Selection of a crystal with a given maximum zone-centre phonon frequency without LO shift from crystals that contain tin

Among 9 crystals that contain tin, a crystal with a maximum zone-centre phonon frequency without LO shift of 702.4 cm⁻¹ (tolerance 30.0 cm⁻¹) is sought. Candidates are calculated one after the other with PET-OMAD-S+D3(BJ) using UPET 0.3.1. For each candidate, the mean nearest-neighbour distance from earlier calculations is given in the table below.

| candidate | mean nearest-neighbour distance (Å) |
|---|---|
| Si2SnC3 (P3m1) | 1.91 |
| CsRbSn2Cl6 (P4/mmm) | 2.94 |
| SnBr2F2 (Cmmm) | 2.23 |
| Sn3N4 (I-43d) | 2.05 |
| Si5SnC6 (Cm) | 1.89 |
| SiSnC2 (P6_3mc) | 1.94 |
| SnBiSbSe4 (I-4m2) | 2.83 |
| MgSnN2 (I-42d) | 2.07 |
| SnO2 (rutile) | 2.05 |

The choice is guided by earlier results for crystals that contain tin, in which the maximum zone-centre phonon frequency without LO shift is mostly lower where the mean nearest-neighbour distance is larger.

For MgSnN2, the first candidate, a maximum zone-centre phonon frequency without LO shift of 648.5 cm⁻¹ is calculated. As the value lies below the target, SiSnC2 is selected, having a smaller mean nearest-neighbour distance of 1.94 Å. It gives 879.5 cm⁻¹. Since the result is too high, a larger mean nearest-neighbour distance is required. The candidate Sn3N4 (2.05 Å) gives 703.1 cm⁻¹. The target, 702.4 cm⁻¹, is met by this crystal, which is therefore the one sought.